This search covers 11 crystals that contain titanium. The target is a minimum direct gap of 1.6 eV, within 0.1 eV. rev-vdW-DF2 calculations in VASP are run for one candidate at a time. The geometries used here come from an earlier relaxation with r2SCAN.

Each candidate's mean atomic mass is already known. The table below shows these values.

| candidate | mean atomic mass (u) |
|---|---|
| TiCu2HgS4 (I-42m) | 62.97 |
| BaSrTi2O6 (I4mm) | 41.67 |
| TiO2 (Pbcn) | 26.62 |
| SrCaTi2O6 (I4mm) | 31.94 |
| Ba3Ti2SnO9 (Cmmm) | 51.36 |
| SrMgTi2O6 (I4mm) | 30.37 |
| Ti2GaPt2Sb (I-42d) | 112.90 |
| Hf3TiO8 (Pmmm) | 59.28 |
| TiGeO4 (P321) | 30.75 |
| TiGeO4 (Pmn2_1) | 30.75 |
| SrTi2PbO6 (I4mm) | 48.65 |

For crystals that contain titanium, earlier results link the mean atomic mass and the minimum direct gap. Where the mean atomic mass is higher, the minimum direct gap is mostly smaller. This guides the selection. The first candidate is SrMgTi2O6. Its minimum direct gap comes out as 2.5 eV. Too high, so we move to a higher mean atomic mass. The candidate is Ba3Ti2SnO9, at 51.36 u. The calculation yields 2.4 eV. This is too high. A crystal with a higher mean atomic mass is next: TiCu2HgS4, with 62.97 u. It gives 0.4 eV. The target is estimated at a mean atomic mass of about 56.00 u by a straight line through the last two points, and Hf3TiO8, with 59.28 u, is the closest remaining choice. It gives 1.6 eV. The tolerance is met by this crystal. The search took four runs in total.